# Searching crystals of space group I4/mmm for a target volume per atom

This section looks for a crystal among 10 crystals of space group I4/mmm whose volume per atom is 24.18 Å³, within 0.70 Å³. Candidates are calculated one after another with PBE in the unnamed plane-wave code.

The mean atomic mass is already known for every candidate and is listed below.

\begin{tabular}{lr}
\hline
candidate & mean atomic mass (u) \\
\hline
Rb2NbSb2 & 101.47 \\
CaB2 & 20.57 \\
Mn & 54.94 \\
Ga3S2 & 54.66 \\
Si5N & 25.74 \\
BeAg2F4 & 42.96 \\
Ge2Sb3O & 87.76 \\
CuH2 & 21.85 \\
La2S & 103.29 \\
NiSi3 & 35.74 \\
\hline
\end{tabular}

Within crystals of space group I4/mmm, earlier results point to a larger volume per atom for those with a higher mean atomic mass, in most cases. This serves as a guide in the search.

1. For Mn, the first candidate, the result is 12.29 Å³.
2. Too low. The search turns to La2S, whose mean atomic mass of 103.29 u is higher, and finds 28.44 Å³.
3. Drawing a straight line through the last two points, the target lies near a mean atomic mass of 90.54 u. The closest candidate left is Ge2Sb3O, at 87.76 u, with a result of 25.04 Å³.

Outcome of the search: no match. From the guiding rule and the results so far, the mean atomic mass sought is between 54.94 u and 87.76 u. Among the candidates that remain untried, none has a value in this range. Of all the computed crystals, Ge2Sb3O came closest, at 25.04 Å³.